**Selecting, from crystals that contain oxygen, a crystal of given band gap**

Among 11 crystals that contain oxygen, one with a band gap of 1.12 eV within 0.20 eV is sought. Candidates are calculated one after the other with LDA using the unnamed code.

Each candidate is listed below together with its mean atomic mass, which is already known.

| candidate | structure | mean atomic mass (u) |
|---|---|---|
| SiO2 | P6_322 | 20 |
| SnO2 | Pm | 50 |
| MgZnO2 | P3m1 | 30 |
| Na2WO4 | spinel | 42 |
| SrO | CsCl type | 52 |
| PbO2 | I-42d | 80 |
| Na2O | antifluorite | 21 |
| SrO2 | I4/mmm | 40 |
| SrTeO | I4mm | 77 |
| SrO | NiAs type | 52 |
| Sr2IrO4 | I4_1/acd | 62 |

Among crystals that contain oxygen, a higher mean atomic mass has generally been found to accompany a smaller band gap in earlier results. The selection of candidates is guided accordingly.

Starting with SiO2, the calculated band gap is 5.41 eV. Since the result exceeds the target, the next candidate is chosen with a higher mean atomic mass. This is Sr2IrO4, with a mean atomic mass of 62 u, and its calculation yields 0.00 eV. The result is below the target, which points to a crystal with a lower mean atomic mass. For SnO2, with a mean atomic mass of 50 u, the value obtained is 1.12 eV. With this result, the crystal sought has been found, the target of 1.12 eV having been met after three runs.